## Search among sheets that contain tungsten for a wanted electron affinity

Among 12 sheets that contain tungsten, we looked for a crystal with an electron affinity of 4.543 eV, within 0.060 eV. Each candidate was calculated separately with rVV10 in the unnamed plane-wave code. The table below gives the mean nearest-neighbour distance for each candidate, taken from calculations made earlier.

```
candidate          form  mean nearest-neighbour distance (Å)
ZnWO4          3 layers                               1.8676
WMoTe2S2       2 layers                               2.5437
WMoSe4     single layer                               2.5680
Ag2WSe4        2 layers                               2.4798
WTeSe          2 layers                               2.6453
WSe2       single layer                               2.5723
WMoTe3S        2 layers                               2.5985
HfW2O8     single layer                               1.8118
WMoO6          2 layers                               1.7906
W2MoS6     single layer                               2.4354
WTe2       single layer                               2.7665
WMoTe4         3 layers                               2.7652
```

Earlier results for sheets that contain tungsten showed that those with a larger mean nearest-neighbour distance mostly had a smaller electron affinity, and this guided the choice of candidates.

1. The search began with WTe2. Its electron affinity was calculated as 3.799 eV.
2. That was too low, so a crystal with a smaller mean nearest-neighbour distance came next: WMoTe2S2, whose mean nearest-neighbour distance was 2.5437 Å. It gave 4.204 eV.
3. Drawing a straight line through the last two results gave a mean nearest-neighbour distance of about 2.3572 Å for the target. We chose W2MoS6, whose mean nearest-neighbour distance of 2.4354 Å was nearest among those left, and obtained 4.246 eV.
4. Since the value was too low, the next candidate had a smaller mean nearest-neighbour distance. This was ZnWO4, with a mean nearest-neighbour distance of 1.8676 Å, and it gave 4.553 eV.

With this result close enough to 4.543 eV, the search among the crystals was complete.